# Selecting among crystals that contain phosphorus by effective electron mass

The search covers 12 crystals that contain phosphorus for an effective electron mass of 0.16 mₑ ± 0.01 mₑ. Each candidate is calculated separately with PBEsol in Quantum ESPRESSO 7.5. The candidates and their band gaps, from earlier calculations:

| candidate | structure | band gap (eV) |
|---|---|---|
| Ga6P5N | P31m | 0.637 |
| Al3In2As3P2 | Imm2 | 1.176 |
| NaLi2P | Heusler | 1.353 |
| Al4As3P | P-4m2 | 1.219 |
| Sn2Pb4P2O13 | Imm2 | 0.841 |
| AlIn7AsP7 | Pm | 0.568 |
| Ga2In3P5 | C2 | 0.954 |
| Al4In2As5P | Cm | 1.155 |
| GaIn3P4 | Amm2 | 0.541 |
| GaP | zinc blende | 1.453 |
| BP | zinc blende | 1.114 |
| SrCa2P2O8 | R-3m | 5.455 |

Earlier results for crystals that contain phosphorus show that those with a larger band gap mostly have a larger effective electron mass. This guides the choice of the next candidate.

Starting with Ga2In3P5, the calculated effective electron mass is 0.07 mₑ.

To raise the value, NaLi2P (band gap 1.353 eV, so larger) is tried: 0.31 mₑ.

The last two results, joined by a straight line, point to a band gap of about 1.104 eV. Next is BP (1.114 eV): 0.31 mₑ.

The search rule, applied to the data collected, narrows the required band gap to between 0.954 eV and 1.114 eV. None of the candidates still untested lies inside these limits. Ga2In3P5 came closest, with 0.07 mₑ. The search is therefore stopped without a crystal that meets the target of 0.16 mₑ.